**Screening crystals that contain boron for a chosen band gap**

Our goal is a crystal with a band gap of 0.826 eV, allowing 0.090 eV either way. There are 14 crystals that contain boron to choose from, and each calculation, done with r2SCAN in VASP, covers one of them. Each candidate's mean atomic mass is known in advance and listed here.

```
candidate	mean atomic mass (u)
Ru7B3 (P6_3mc)	73.99
InB5Sb4P2 (P3m1)	59.82
GaB5As6 (Pmm2)	47.78
Zn3BN3 (P4/mmm)	35.57
Sc2Al3BN6 (Cm)	22.14
Ru2BC (R-3m)	56.24
RuRe2B2 (P4/mbm)	99.02
B3SbP2 (Cmc2_1)	36.02
CrBO3 (R-3c)	22.16
Al4B3As6N (R3m)	43.14
GaB2P3 (Imm2)	30.71
InB4Sb4P (I-4)	67.61
YAl3B2N6 (Cm)	22.96
ReB2 (Pmmn)	69.28
```

Earlier results for crystals that contain boron show that those with a higher mean atomic mass mostly have a smaller band gap. We use this to guide the choice. As a first try we take Ru7B3. The calculated band gap is 0.000 eV. Since the result is too low, InB5Sb4P2 comes next. Its mean atomic mass of 59.82 u is lower. The calculation gives 0.000 eV. This is too low, so a crystal with a lower mean atomic mass is chosen next: Al4B3As6N, with a mean atomic mass of 43.14 u. It gives 0.302 eV. Being below the target, the result points to a lower mean atomic mass. For GaB2P3 (mean atomic mass 30.71 u), the calculation gave 0.742 eV. This crystal meets the target, and we have found it after four runs.